Using Tersoff in LAMMPS, we look for the biaxial strain in the (0001) plane that brings the volume per atom of ZnO (wurtzite) to 12.206 Å³, with a tolerance of 0.020 Å³. The available settings are limited to 0, +1.2, +2.4 and +3.6 %.

The first run, at 0 %, gives 11.792 Å³. Our current value is too low, and stretching a crystal usually gives it more volume. The search therefore moves to +2.4 %, which gives 12.084 Å³. Drawing a straight line through the last two results, we expect the target near +3.4 %. We take the closest available setting, +3.6 %, and get 12.211 Å³. This lies within the tolerance around the target of 12.206 Å³, and the search stops after three runs.